### Finding the strain along [110] under uniaxial stress for a set transverse strain in SrWO4 (I4_1/a)

This entry finds the strain along [110] under uniaxial stress at which the transverse strain of SrWO4 (I4_1/a) reaches −0.539 %, within 0.090 %. Calculations with PET-OMat-S in UPET 0.3.1 supply each value. Runs are possible at -3, -1.5, +1.5 and +3 % only.

Starting at −3 %, the calculation gives 0.930 %.

So far the result is too high, and a crystal that is stretched in one direction usually shrinks across it. The next run therefore uses +1.5 % and yields −0.495 %. This result is close enough to −0.539 %, and the search ends after two runs.